A crystal with a density of 5.255 g/cm³, within a tolerance of 0.200 g/cm³, is sought among 16 crystals of space group R3m. Calculations are performed one crystal at a time, with SevenNet-l3i5 in SevenNet.

For guidance, the mean atomic mass of every candidate, known in advance, is tabulated below.

| candidate | mean atomic mass (u) |
|---|---|
| B5As4P | 38 |
| AlInTeC | 70 |
| GePb2C | 125 |
| Cu2PtRh | 106 |
| GaIn4As4P | 86 |
| MgCdTe2 | 98 |
| ScAl2Ga2N5 | 31 |
| CoPtSeO | 87 |
| Hg2TeSe | 152 |
| Ru4GeC3 | 64 |
| GeTe | 100 |
| MgPbTeSe | 110 |
| ZrTiC | 50 |
| ZrVCN | 42 |
| HgZnTe2 | 130 |
| ZnS | 49 |

For crystals of space group R3m, earlier results indicate that the density is mostly higher where the mean atomic mass is higher. The candidates are chosen on this basis. Starting with ScAl2Ga2N5, a value of 4.301 g/cm³ was obtained. Being below the target, the result points to a higher mean atomic mass. For ZnS (mean atomic mass 49 u), the calculation gave 3.995 g/cm³. The result for ZnS moved away from the target, contrary to the rule of thumb, so the mean atomic mass is evidently not the only factor. The search continues. To bring the value up, the next pick had a higher mean atomic mass. It was AlInTeC, whose mean atomic mass was 70 u, and the result was 5.834 g/cm³. A linear estimate from the last two points places the target near a mean atomic mass of 63 u. The closest remaining candidate is Ru4GeC3, at 64 u, which yielded 7.998 g/cm³. Contrary to expectation, Ru4GeC3 gave a result further from the target, so the mean atomic mass cannot serve as the sole guide. Further candidates are considered. To bring the value down, the search moved to a lower mean atomic mass: ZrTiC, with 50 u, gave 5.370 g/cm³. This crystal reproduces 5.255 g/cm³ within the tolerance and is therefore the one that was looked for.